This section looks for the strain along [0001] under uniaxial stress that gives SiGe2Pb (R3m) a Fermi velocity of 6.009 ×10⁵ m/s, allowing a tolerance of 0.020 ×10⁵ m/s. The calculations were carried out with PBEsol in VASP. In practice, runs were possible at the following settings and no others: 0, +0.8, +1.6 and +2.4 %.

The first run, at +2.4 %, gives 6.512 ×10⁵ m/s. The first run used the setting at one end of the available range, and the value it gave was too high. This meant that only the settings on one side of it were left to try, so the next run used +1.6 %, which gave 6.365 ×10⁵ m/s. A linear estimate from the last two runs puts the target at roughly -0.34 %, so the next run was at 0 %, the closest setting available. It gives 6.016 ×10⁵ m/s. Since this is within the tolerance, the search stopped at this point, having taken three runs.